## Screening of crystals of space group Imm2 that contain antimony for a target minimum optical phonon frequency

The search covers 9 crystals of space group Imm2 that contain antimony, with the aim of finding a minimum optical phonon frequency of 46.61 cm⁻¹ (tolerance 0.90 cm⁻¹). Candidates were calculated one after another with LDA in CP2K 2026.2.

The table below lists the bulk modulus of each candidate as known from earlier calculations.

| candidate | bulk modulus (GPa) |
|---|---|
| In3Sb2P | 52.87 |
| Al2InSbAs2 | 62.71 |
| Al3SbAs2 | 67.34 |
| Al2InSb3 | 53.04 |
| AlGa4Sb5 | 56.13 |
| Ga2InSbAs2 | 61.32 |
| Al3Sb2As | 61.45 |
| Al2GaSb2As | 60.89 |
| AlGa2SbP2 | 75.54 |

Earlier results for crystals of space group Imm2 that contain antimony show that those with a higher bulk modulus mostly have a higher minimum optical phonon frequency. This trend guided the choice of candidates. The calculation for AlGa2SbP2, taken first, yields 68.56 cm⁻¹. To lower the result, a candidate with a lower bulk modulus was selected: Al2InSbAs2, with 62.71 GPa. It gives 53.75 cm⁻¹. Connecting the last two results by a straight line gives a bulk modulus of about 56.52 GPa for the target. The next candidate, AlGa4Sb5 (56.13 GPa), gives 46.59 cm⁻¹. The result matches the target of 46.61 cm⁻¹ within the tolerance, so this is the crystal sought.